The question is which shear strain between [001] and [110] brings the band gap of BaZrO3 (cubic perovskite) to 3.05 eV, within 0.01 eV. It is answered by PBE calculations carried out with GPAW 26.7.0. Runs are available at 0, +0.75, +1.5 and +2.25 % and at no intermediate or further settings.

At 0 %, the first calculation gives 3.15 eV. The first run used a setting at one end of the available range, and the result was too high. Only settings on one side are therefore left, and +1.5 % was run next. It gave 3.09 eV. A straight line through the last two runs reaches the target at about +2.50 %. The nearest available setting is +2.25 %, which gives 3.05 eV. Since this is close enough to 3.05 eV, the search is complete.